Which of 8 crystals of three elements has a maximum zone-centre phonon frequency without LO shift of 1429.13 cm⁻¹, within 10.00 cm⁻¹? The maximum zone-centre phonon frequency without LO shift is calculated with PBEsol in VASP, one candidate at a time. We start from earlier calculations of the mean nearest-neighbour distance. The table gives it for every candidate.

| candidate | structure | mean nearest-neighbour distance (Å) |
|---|---|---|
| Mg3HgSe4 | P-43m | 2.58 |
| MgHfN2 | I4_1/amd | 2.18 |
| IrCS4 | P2_1/c | 1.89 |
| Zn2AsBr | P3m1 | 2.43 |
| Ca3SiO | Pm-3m | 2.52 |
| NbAl2Ru | I-4m2 | 2.75 |
| NbWSi4 | C2/m | 2.63 |
| ScAlO3 | R3m | 1.91 |

For crystals of three elements, mean nearest-neighbour distance and maximum zone-centre phonon frequency without LO shift mostly move in opposite directions in earlier results. A larger mean nearest-neighbour distance thus points to a lower maximum zone-centre phonon frequency without LO shift. This rule is limited to crystals of three elements.

We start with Ca3SiO, which gives 355.42 cm⁻¹. The value falls short. A smaller mean nearest-neighbour distance should help, so IrCS4 (1.89 Å) is next. It gives 1430.78 cm⁻¹. This is within the tolerance. The search is complete.